Here the candidates are 11 crystals that contain tungsten, and the target is a maximum zone-centre phonon frequency without LO shift of 233.5 cm⁻¹ within 30.0 cm⁻¹. We compute it with PBEsol in SIESTA 5.4.2 for one crystal at a time. Earlier calculations give the volume per atom of each candidate, as listed in the table below.

| candidate | structure | volume per atom (Å³) |
|---|---|---|
| LuWO4 | Cmmm | 12.49 |
| TaW | Cmme | 16.62 |
| WSiO4 | Cmmm | 9.39 |
| NbW | Cmme | 16.59 |
| ScWO4 | Cmmm | 11.53 |
| Ba2WPbO6 | I4/m | 16.01 |
| WMoO6 | P4mm | 13.97 |
| NiW2 | I4/mmm | 14.16 |
| WMoSi4 | Cmmm | 13.37 |
| ZnWN2 | P6_3/mmc | 9.81 |
| NbW | Cmmm | 16.53 |

For crystals that contain tungsten, earlier results suggest a simple rule: a larger volume per atom usually means a lower maximum zone-centre phonon frequency without LO shift. We let this rule steer the search.

We start with LuWO4 and obtain 797.1 cm⁻¹.

The value exceeds the target, so TaW, with a larger volume per atom of 16.62 Å³, comes next and gives 201.7 cm⁻¹.

Drawing a straight line through the last two results, we expect the target at a volume per atom of roughly 16.40 Å³. We take NbW (Cmmm) (16.53 Å³) and obtain 235.3 cm⁻¹.

After three runs, NbW (Cmmm) gives 235.3 cm⁻¹ and meets the target, so we stop.